# Finding the strain along [001] under uniaxial stress at which Al2CoRu (P4/mmm) reaches a given Fermi velocity

The question is at which strain along [001] under uniaxial stress the Fermi velocity of Al2CoRu (P4/mmm) reaches 3.997 ×10⁵ m/s, within 0.020 ×10⁵ m/s. I answered it with PBEsol calculations in GPAW. The available settings for runs are -3, -1.5, 0, +1.5 and +3 %, and no others.

I started at -1.5 %, which gives 3.675 ×10⁵ m/s. This is below the target, and the direction is not yet known. A second run at +1.5 % gives 3.901 ×10⁵ m/s. The last two runs give a linear estimate of about +2.8 %. The next run is at +3 %, the nearest setting, and gives 3.996 ×10⁵ m/s. That is within the tolerance of the target, so the search ends here.